### Matching a required volume per atom within crystals of four elements

I ask which of 9 crystals of four elements has a volume per atom of 26.9 Å³, within 0.7 Å³, and calculate the volume per atom for one candidate at a time with PET-OMAD-S in UPET.

Each candidate's mean atomic mass is given below. These values are known before the search starts.

| candidate | structure | mean atomic mass (u) |
|---|---|---|
| CuAg2SbSe4 | Pmm2 | 89.6 |
| Al2Ga2GeO8 | C2/m | 30.3 |
| TaMoCN | P-6m2 | 75.7 |
| Al2Ga3Sb4As | Imm2 | 82.5 |
| ScPb2PS6 | Fm-3m | 68.3 |
| In3Sb3As2P4 | Cm | 82.0 |
| TiTa2CN2 | Pm | 75.0 |
| Sc2TaNbN4 | P-6m2 | 52.5 |
| TiAlWC | P-6m2 | 67.7 |

Earlier results for crystals of four elements show that those with a higher mean atomic mass mostly have a larger volume per atom, and I use this to guide the choice. The first candidate is ScPb2PS6, and its volume per atom comes out as 20.4 Å³. Too low. I therefore pick Al2Ga3Sb4As, whose mean atomic mass is higher at 82.5 u, and obtain 27.5 Å³. The search is complete after two runs, since this is the crystal sought.